Searching among crystals that contain germanium for a crystal with a chosen effective electron mass

Target for this search: an effective electron mass of 0.29 mₑ, within 0.01 mₑ, among 15 crystals that contain germanium. Candidates are calculated in turn with PBE in ABINIT 10.8.3. Each candidate's band gap, taken from earlier calculations, appears in the following table.

```
candidate              structure  band gap (eV)
HfGeO4                        Pc            3.4
SiGe                    wurtzite            0.4
Li2In2SiGe3O12                P1            2.7
ZrTiGe2O6                   P4mm            1.7
SiGeO4                    C222_1            4.3
HfSi2GeO8                  I-4m2            1.3
HfGeO4                      Pnc2            3.2
CaMgGe2O6                    R-3            3.9
Si3GeC4                     P3m1            1.2
TiGeO3          cubic perovskite            2.0
ZrGeO4                     P-4m2            1.0
Sc2SiGeO7                     Cm            4.4
SiGeSn2O8                     Pm            1.2
CaMgGe              half-Heusler            0.7
MgGeO3                       R-3            3.6
```

Guiding the choice is a rule from earlier results for crystals that contain germanium: a larger band gap mostly comes with a larger effective electron mass.

Starting with HfGeO4 (Pnc2), the calculation gives 0.52 mₑ. Since the result is too high, TiGeO3 is chosen next for its smaller band gap of 2.0 eV, and it gives 0.29 mₑ. That matches 0.29 mₑ closely enough, so the search stops after two runs.